We calculate the lattice parameter c of Y (hcp) with PBE in VASP at several values of the pressure, and stop when it reaches 5.422 Å within 0.010 Å. We restrict the search to 0, 2, 4 and 8 GPa, since the setup allows runs at these settings only.

Our first run uses 2 GPa and returns 5.599 Å. The last run leaves the value too high. It is known that pressure usually shortens the lattice parameters. Accordingly, the next run takes 4 GPa, giving 5.534 Å.

By a linear estimate, the target lies at about 7.4 GPa. The run at 8 GPa, the nearest available setting, gives 5.423 Å. This lies within the tolerance, and the search closes after three runs.